For Ga3InSe2S2 (P3m1), the biaxial strain in the (0001) plane is varied until the volume per atom is within 0.040 Å³ of 23.500 Å³. The runs use PBE+D3(BJ) in GPAW 26.7.0. No runs can be made at settings other than -2.25, -1.5, -0.75 and 0 %.

At 0 %, the first calculation gives 24.276 Å³. The value so far is too high. Since stretching a crystal usually gives it more volume, the next setting is −1.5 %, which gives 23.750 Å³. From a straight line through the two latest points, the target lies at about −2.21 %. At −2.25 %, the nearest setting, the result is 23.483 Å³. With this result the target of 23.500 Å³ is met within the tolerance, after three runs in total.

Runs described in this section are collected below in the order they were carried out.

```
strain (%)  volume per atom (Å³)
0                         24.276
−1.5                      23.750
−2.25                     23.483
```